At what biaxial strain in the (100) plane does the in-plane stress of AlAgS2 (I-42d) reach -0.655 GPa, within 0.100 GPa? We answer this with PBEsol+D3 calculations in SIESTA. Pick from -2, -1, +1 and +2 %. Those are the only settings we can run.

The first try is at +2 %, and it gives 1.225 GPa.

With the value too high, we look to what we know: more stretching needs more tensile stress. This points to +1 %, which gives 0.626 GPa.

A straight line through the last two points meets the target at roughly -1.1 %. So we try -1 % next. The result is -0.649 GPa.

Good, that is within the tolerance. No more runs are needed.

All the runs above are gathered in the next table. The order is the order in which they were run.

| strain (%) | in-plane stress (GPa) |
|---|---|
| 2 | 1.225 |
| 1 | 0.626 |
| -1 | -0.649 |